Which of 10 crystals of four elements has a Debye temperature of 424 K, to within 10 K? Calculations with PET-OMat-S in UPET, one candidate at a time, answer this.

Earlier calculations provide the volume per atom for every candidate, shown here.

| candidate | structure | volume per atom (Å³) |
|---|---|---|
| YScInN3 | C2/m | 13.17 |
| KEuCu5Pd5 | Cmm2 | 17.45 |
| HfTi2MoSi4 | Pm | 15.22 |
| YIr2ReSi2 | Cmmm | 16.60 |
| Sc6InSnC2 | Fm-3m | 18.78 |
| YSc3GaN5 | Cm | 11.96 |
| CdHgSeS | Pmm2 | 28.42 |
| TiVMoC2 | R3m | 11.22 |
| PrVSO2 | P4/mmm | 15.31 |
| HfTiNbN3 | I4mm | 10.92 |

Previous results for crystals of four elements point to a trend: a larger volume per atom mostly comes with a lower Debye temperature. The search follows this trend. We start with YScInN3, which gives 559 K. Since the value is too high, a crystal with a larger volume per atom comes next. That is KEuCu5Pd5, at 17.45 Å³, and it yields 291 K. From a straight line through the last two results, the volume per atom we want is about 15.33 Å³. The nearest remaining candidate is PrVSO2 (15.31 Å³), giving 421 K. This is the crystal in question, found after three runs.